### Searching crystals that contain nickel for a chosen density

The aim is to find, among 10 crystals that contain nickel, one with a density of 5.449 g/cm³, within 0.200 g/cm³. Candidates are calculated one after another with PET-OMat-S in UPET.

For each candidate, the mean atomic mass is already available:

```
candidate   structure  mean atomic mass (u)
In2Ni2Au         P3m1                 108.8
Mn4Co3Ni       P4/mmm                  56.9
Mn2NiO3         P-3m1                  36.1
FeNi3          I4/mmm                  58.0
Cr2Fe2Ni         Fmm2                  54.9
CoNi2RuSi8         Cm                  41.8
Ni3Cu3Sn2         R3m                  75.5
YNiGe3           Cmmm                  73.1
MnNiPd2          Pmm2                  81.6
Al3CoNiRu        P4mm                  49.9
```

Previous results for crystals that contain nickel suggest a link: a higher mean atomic mass mostly comes with a higher density. The choice of candidates follows this.

Mn4Co3Ni is calculated first. The result is 7.994 g/cm³. Since the value is too high, Mn2NiO3 is chosen next for its lower mean atomic mass, 36.1 u. It gives 5.562 g/cm³. This crystal meets the target, which ends the search after two runs.